The aim is to find which of 11 crystals of space group P4/mmm that contain niobium has a mean nearest-neighbour distance of 2.7630 Å, to within 0.0200 Å. The mean nearest-neighbour distance is calculated with MACE-MPA-0 in MACE, one candidate at a time.

The table below gives the known mean atomic mass of each candidate.

| candidate | mean atomic mass (u) |
|---|---|
| Sr2NbBiS6 | 66.95 |
| TaNb | 136.93 |
| HfNbPb2O6 | 78.18 |
| NbVN2 | 42.97 |
| Ta3NbO8 | 63.65 |
| Ti3NbN4 | 36.57 |
| ZrNbPb2O6 | 69.45 |
| SrMgNb2O6 | 39.37 |
| NbSn2BiO6 | 63.53 |
| NbVC2 | 41.97 |
| TiNbPb2O6 | 65.12 |

Among crystals of space group P4/mmm that contain niobium, a higher mean atomic mass has mostly gone with a larger mean nearest-neighbour distance in earlier results, and the choice of candidates is guided by this. The first candidate is TiNbPb2O6, with a mean nearest-neighbour distance of 2.1614 Å. This is too low, so the next candidate has a higher mean atomic mass: TaNb, with 136.93 u. It gives 2.7524 Å. The search therefore ends here, after two runs, with this crystal as the answer.